Worked example: the strain along [0001] under uniaxial stress at which ZnBeTeSe (R3m) reaches a given density

We wish to know the strain along [0001] under uniaxial stress at which the density of ZnBeTeSe (R3m) comes to 5.244 g/cm³, give or take 0.004 g/cm³. Calculations with PBEsol, carried out in Quantum ESPRESSO, will settle the question. The settings at which a run can be made are 0, +1, +2 and +3 %, and none besides.

We begin at +2 % and obtain 5.210 g/cm³.

As the current value is too low and stretching a crystal usually lowers its density, the search moves to 0 %. This gives 5.263 g/cm³.

Drawing a straight line through the two most recent results, we expect the target near +0.7 %. We therefore run at +1 %, the closest setting to hand, and obtain 5.241 g/cm³.

The run at +1 %, giving 5.241 g/cm³, satisfies the condition, and the search ends after three runs.